For MgAg (CsCl type), the biaxial strain in the (111) plane giving a volume per atom of 18.619 Å³ within 0.030 Å³ is sought through SevenNet-0 calculations in SevenNet. Runs are available at -1.5, -0.75, 0, +0.75 and +1.5 % and at no intermediate values.

A first calculation at −0.75 % returns 18.470 Å³. At this stage the result is too low. It is known that stretching a crystal usually gives it more volume. The search therefore moves to +0.75 %, which yields 18.792 Å³.

Next comes 0 %, the setting closest to the linear estimate of about −0.06 %. It gives 18.628 Å³. The result agrees with the target of 18.619 Å³ within the tolerance, and the search is complete.